**The bulk modulus of crystals of space group P-4m2 that contain selenium: a targeted search**

This page records a search among 11 crystals of space group P-4m2 that contain selenium for a bulk modulus of 37.1 GPa (tolerance 2.0 GPa). Each candidate was calculated individually with SevenNet-0 as implemented in SevenNet 0.13.0.

The volume per atom of each candidate is known from earlier calculations and is listed in the table below.

| candidate | volume per atom (Å³) |
|---|---|
| Hg2SeS | 28.928 |
| Mg2SeS | 25.019 |
| MgCdSe2 | 28.404 |
| ZrHf3Se8 | 23.565 |
| LuTaSe4 | 23.306 |
| GaIn2Cu3Se6 | 24.463 |
| Cd2TeSe | 33.063 |
| Cd2SeS | 28.073 |
| Zn2SeS | 21.885 |
| Zr2HfTiSe8 | 23.230 |
| Al3CuAs2Se2 | 22.846 |

For crystals of space group P-4m2 that contain selenium, earlier results indicate that the bulk modulus is mostly lower where the volume per atom is larger. The choice of candidates follows this tendency.

A first calculation on Zn2SeS yields 64.2 GPa. The next candidate is Mg2SeS, selected for its larger volume per atom of 25.019 Å³, since the previous value was too high. Its result is 49.3 GPa. The last two results define a straight line. It reaches the target at a volume per atom of about 27.585 Å³. Among those left, Cd2SeS is closest, at 28.073 Å³, and gives 47.4 GPa. To lower the result, a candidate with a larger volume per atom is needed. Hg2SeS, at 28.928 Å³, gives 44.5 GPa. As the result exceeds the target, the search moves to a larger volume per atom. The next candidate, Cd2TeSe (33.063 Å³), yields 36.4 GPa. This is the crystal that was looked for, and the search concludes after five runs.